For Hf4CN3 (Cmmm), the aim is a lattice parameter b of 9.068 Å, within 0.002 Å, and the share of Hf replaced by Zr needed for it is sought through calculations with PBEsol in VASP 6.6.1. Runs could be performed at 0, 6.25, 12.5 and 25 % and at no other settings.

At 12.5 %, the first run yields 9.059 Å. Too low as it stands, the result leaves the direction open, so the next run is placed at 6.25 %. It gives 9.048 Å.

The last step went the wrong way, so the next run is at 25 %, on the other side. It gives 9.069 Å. The result falls within the tolerance, which concluded the search.